The biaxial strain in the (001) plane is sought at which the volume per atom of BaSrTi2O6 (Amm2) reaches 12.685 Å³, within 0.040 Å³. This is answered by calculations with r2SCAN in the unnamed plane-wave code. Calculations can be carried out at -2.4, -1.2, 0, +1.2 and +2.4 %, and at no other settings.

A first run at 0 % gives 12.459 Å³. +1.2 % is chosen next. The reason is that the current value is too low and stretching a crystal usually gives it more volume. The run at +1.2 % gives 12.687 Å³. This is within the tolerance, and the search ends.